The question here is at which thickness of a film with (100) faces the band gap of InAg2BS4 (I-4) reaches 2.784 eV, within 0.010 eV, and we answer it with HISS calculations in the unnamed code. Before any of this, the structures had been relaxed with a different method, HSE06. We're limited here, because the only settings available for a run are 5.5, 8.3, 11.1 and 13.9 Å.

The first run is at 8.3 Å, and it comes out at 2.607 eV. That's below the target. Since one run can't tell us the direction, we add a run at 13.9 Å, which gives 2.778 eV. This lands close enough to 2.784 eV, so we are done after two runs.